Which of 9 crystals of space group P-3m1 that contain chlorine has a maximum zone-centre phonon frequency without LO shift of 599.3 cm⁻¹, within 5.0 cm⁻¹? The maximum zone-centre phonon frequency without LO shift is calculated with PET-OMAD-S in UPET, one candidate at a time.

Known in advance is the mean atomic mass of each candidate, as listed here:

```
candidate   mean atomic mass (u)
Na2InCl3                   44.52
Cs2AlCuCl6                 56.90
Sc3Si2Cl                   37.75
Na2CuCl3                   35.98
Cs2GaCuCl6                 61.18
Cs2InCuCl6                 65.69
Y3Si2Cl                    59.72
Sc3C2Cl                    32.39
Cu2AuCl3                   71.74
```

In earlier results for crystals of space group P-3m1 that contain chlorine, crystals with a higher mean atomic mass mostly show a lower maximum zone-centre phonon frequency without LO shift. That is the rule used here to select candidates. The search begins with Na2CuCl3, whose maximum zone-centre phonon frequency without LO shift is 255.3 cm⁻¹. With the value below the target, Sc3C2Cl is chosen for its lower mean atomic mass of 32.39 u. It yields 600.6 cm⁻¹. That is within the tolerance, so this crystal is the answer, found after two runs.